**Locating the share of Ti replaced by V at which TiFe (CsCl type) attains a given lattice parameter c**

The aim was to find the share of Ti replaced by V for which TiFe (CsCl type) has a lattice parameter c of 4.9804 Å, to a tolerance of 0.0070 Å. Calculations were carried out with PET-OMat-S in UPET 0.3.1. Runs are available at 0, 33.3, 66.7 and 100 % and at no other settings.

The search started at 66.7 %, where the value obtained was 5.0300 Å.

As this exceeds the target and the direction of change was not yet known, we performed a further calculation at 100 %, which yielded 4.9850 Å. With this value inside the tolerance, the search was concluded.